Using r2SCAN in VASP, we calculate the minimum direct gap of 12 crystals of space group P2 one at a time until one comes to 2.15 eV, within 0.10 eV. The following table summarises what earlier calculations tell us about the formation energy of each candidate.

```
candidate   formation energy (eV/atom)
LaScTaNbO8                     -3.4430
SiGePbO6                       -1.7426
TaNbIn2O8                      -2.6072
LaYTaNbO8                      -3.5289
Al8As5P3                       -0.6717
Ga8As5P3                       -0.4770
Hf3SnS8                        -1.3694
La2TaNbO8                      -3.5237
ZrSiO4                         -3.2179
LuYTaNbO8                      -3.5370
In8As5P3                       -0.3819
Hf2TiGeO8                      -3.1980
```

To choose the next candidate, we rely on a trend seen in earlier results for crystals of space group P2: a higher formation energy mostly comes with a smaller minimum direct gap. The first candidate is LaYTaNbO8, and its minimum direct gap comes out as 4.17 eV. Too high, so we move to a higher formation energy and try SiGePbO6 (-1.7426 eV/atom). Its result is 2.20 eV. The value agrees with the target within the tolerance, and the search is complete after two runs.